Using Quantum ESPRESSO and PBEsol, the Grüneisen parameter of 12 crystals of space group P-4m2 is calculated candidate by candidate until one reaches 1.1 within 0.1. Earlier calculations give the following values of Debye temperature for the candidates.

```
candidate	elastic Debye temperature (K)
MgZnTe2	198
GaInAs2	272
InBAs2	337
Ga2AsN	382
Na2MgZnAs2	301
AlBN2	1193
GaBAs2	446
B2SbP	638
Ga2PN	486
B2AsN	936
MgHgS2	211
Be2SeS	549
```

Among crystals of space group P-4m2, earlier results show that the Grüneisen parameter is mostly larger where the Debye temperature is higher. This rule guides the search. To start, we take Be2SeS, which gives 0.8. Too low, then. Next is B2AsN, whose Debye temperature of 936 K is higher, and it yields 1.2. Since this crystal meets the target, the search is complete after two runs.